Our target is a density of 5.069 g/cm³ for CdS (wurtzite), with a tolerance of 0.030 g/cm³. The setting we vary is the pressure, and each run uses PBEsol in VASP 6.6.1. In this workflow the setting can take the values 0, 2, 4 and 6 GPa and nothing in between.

The first run, at 6 GPa, gives 5.241 g/cm³. The next run uses 2 GPa. It was chosen because the value so far is too high and because pressure raises the density. The result is 4.981 g/cm³. A straight line through the last two runs reaches the target at about 3.4 GPa. The nearest setting available is 4 GPa, which gives 5.117 g/cm³. The search ends without a setting inside the tolerance. The target of 5.069 g/cm³ falls between the results of 2 GPa and 4 GPa, two neighbouring settings, but neither lands close enough. The better of them is 4 GPa, at 5.117 g/cm³. Linear interpolation between the two results gives about 3.3 GPa for the target.